For MgAlInO4 (R3m), we seek the pressure at which the lattice parameter a comes to 3.302 Å within 0.002 Å, using SevenNet-l3i5 calculations in SevenNet 0.13.0. Calculations are available only at 0, 1.5, 3, 4.5 and 6 GPa, so the answer must be chosen from these settings.

Starting at 4.5 GPa gives 3.282 Å. Because pressure usually shortens the lattice parameters, a value that is too low calls for a move to 1.5 GPa. That setting gives 3.303 Å. The result is within the tolerance, which ends the search after two runs. Interpolating between the calculated settings, 3.302 Å itself corresponds to roughly 1.64 GPa.